**Screening crystals of space group P3m1 by Fermi velocity**

The task: among 9 crystals of space group P3m1, find one with a Fermi velocity of 3.7 ×10⁵ m/s, within 0.1 ×10⁵ m/s. Each candidate is calculated in turn with r2SCAN in the unnamed code. The structures were relaxed beforehand with PBE, a different method. We already have the mean atomic mass for all candidates:

| candidate | mean atomic mass (u) |
|---|---|
| PtTeSe | 133.88 |
| CoNiPt | 104.24 |
| InCuO2 | 52.59 |
| FeCuTeO | 65.75 |
| CuAuSnBi | 147.05 |
| GaCuO2 | 41.32 |
| FeCuSO | 41.86 |
| FeCuSeO | 53.59 |
| FeCoNi | 57.82 |

We can use a trend here. Earlier results for crystals of space group P3m1 show that the Fermi velocity is mostly higher where the mean atomic mass is higher. This points to the next candidate. The first candidate is FeCuSeO. Its Fermi velocity comes out at 2.5 ×10⁵ m/s. This falls short. A higher mean atomic mass should help, so FeCuTeO is tried. Its mean atomic mass is 65.75 u, its result 3.2 ×10⁵ m/s. That is too low. So a crystal with a higher mean atomic mass comes next: CoNiPt, whose mean atomic mass is 104.24 u. It gives 3.7 ×10⁵ m/s. This is within the tolerance. It is the crystal we were looking for.